**Finding the pressure that gives W2MoS9 (Cmmm) a chosen mean nearest-neighbour distance**

Using PET-OMAD-S in UPET, we look for the pressure that brings the mean nearest-neighbour distance of W2MoS9 (Cmmm) to 2.300 Å, within 0.002 Å. The runs can only be made at the following settings: 0, 1.5, 3 and 4.5 GPa.

The search begins with a run at 0 GPa, which gives 2.322 Å. We know that pressure usually brings the atoms closer together. With the current value too high, this points to 1.5 GPa as the next setting, which gives 2.311 Å. The last two runs define a straight line, which crosses the target at about 3.0 GPa. At 3 GPa, the nearest available setting, the result is 2.300 Å. With this result close enough to 2.300 Å, the search ends after three runs.

All runs described so far are summarised below, in the order in which they were performed.

| pressure (GPa) | mean nearest-neighbour distance (Å) |
|---|---|
| 0 | 2.322 |
| 1.5 | 2.311 |
| 3 | 2.300 |